The question is at which biaxial strain in the (0001) plane the volume per atom of Si3Ge (R3m) reaches 21.1 Å³, within 0.1 Å³. Calculations with Tersoff in LAMMPS 22 Jul 2025 answer it. No settings other than -1.5, -0.75, 0, +0.75 and +1.5 % were accessible to the calculations.

The search starts at -1.5 %, which gives 20.2 Å³. The result is too low, and because stretching a crystal usually gives it more volume, the search moves to 0 %, where the value is 20.6 Å³. Drawn through the last two runs, a straight line meets the target at about +1.87 %. The next run is at +1.5 %, the nearest setting, and gives 21.1 Å³. This is close enough to the target, and three runs suffice.